We have 12 crystals that contain magnesium and want one whose band gap is 1.78 eV, plus or minus 0.20 eV. One candidate at a time, we calculate it with r2SCAN0 in VASP 6.6.1. One thing to keep in mind: the structures were relaxed beforehand with a different method, PBE.

We start with the mean atomic mass, which is known for all of them.

```
candidate  structure  mean atomic mass (u)
MgScGaO4         R3m                 29.00
Mg2ZnO3         C2/c                 27.00
MgZn2HgO4       P3m1                 52.46
BaMgBO3F         P-6                 34.21
Mg2ZnO3         C2/m                 27.00
MgSiN2          P3m1                 20.10
MgZn2S3         P3m1                 41.87
MgZn2Te3        P3m1                 89.64
Mg2TiSiO6         R3                 22.06
RbMg2AsS       I-4m2                 48.21
KMgBi         P4/nmm                 90.79
MgZn2O3         P3m1                 33.84
```

Earlier results for crystals that contain magnesium show that those with a higher mean atomic mass mostly have a smaller band gap. That gives us a way to choose the next candidate. We start with MgZn2Te3, and its band gap comes out at 3.10 eV. We're over the target, so the next candidate should have a higher mean atomic mass. KMgBi has 90.79 u, and it comes out at 1.87 eV. This is close enough to the target of 1.78 eV, so the search can stop with this crystal.